# Finding the share of In replaced by Ga that gives In2CdO4 (spinel) a set Young's modulus

We calculate the Young's modulus of In2CdO4 (spinel) with PBE in the unnamed plane-wave code at several values of the share of In replaced by Ga until it equals 139.7 GPa within 1.0 GPa. The search is restricted to the settings 0, 25, 50, 75 and 100 %.

A first run at 50 % yields 132.8 GPa. The value falls short of the target. A second run at 100 %, to find the direction, gives 145.9 GPa. The last two runs, joined by a straight line, point to about 76 %. At 75 %, the closest available, the result is 140.1 GPa. This is within the tolerance of the target, so the search ends.